Here we want to know what biaxial strain in the (010) plane brings the volume per atom of Ga2O3 (C2/m) to 11.32 Å³, within a tolerance of 0.03 Å³. Each step is a calculation with PET-OMat-S using UPET. Before you choose, check which settings are available. The calculations exist only for 0, +1, +2 and +3 %.

At 0 %, the first run comes out at 11.00 Å³. So far the value is too low. Since stretching a crystal usually gives it more volume, the next setting should lie on the side this points to, so we try +2 %. It gives 11.33 Å³. This result is close enough to the target of 11.32 Å³, and the search stops here after two runs. For a finer answer, interpolation between the runs puts exactly 11.32 Å³ at roughly +1.94 %.